The task: find the biaxial strain in the (0001) plane at which LiGaGe (P6_3mc) has an in-plane stress of 1.353 GPa, give or take 0.300 GPa. Each trial is a PBEsol calculation run in VASP. For this exercise, a calculation can be done at -2, -1, +1 and +2 %, but not in between or beyond these values.

At -2 %, the first calculation gives -3.561 GPa. With the result too low, we use a piece of physics: more stretching needs more tensile stress. That puts the next setting at +1 %, and the calculation gives 1.553 GPa. We are within the tolerance now, and the search stops. Interpolated between the calculated points, the exact value of 1.353 GPa falls near +0.88 %.